Tuning PtS2 (CdI2 type) to a set minimum direct gap through the number of layers

Target: a minimum direct gap of 0.925 eV for PtS2 (CdI2 type), within 0.050 eV. The number of layers is varied. Runs use LDA in FLEUR. Structures were relaxed with PBE+D3(BJ) before these calculations. Runs are available only at 1, 2, 3 and 4 layers.

The first run is at 2 layers. It gives 1.142 eV. The result is too high. One point does not give a direction. So the next run is at 3 layers, giving 1.041 eV. The last step went the right way, but not far enough. The next run is at 4 layers, further on. It gives 0.925 eV. This is within the tolerance. The search ends.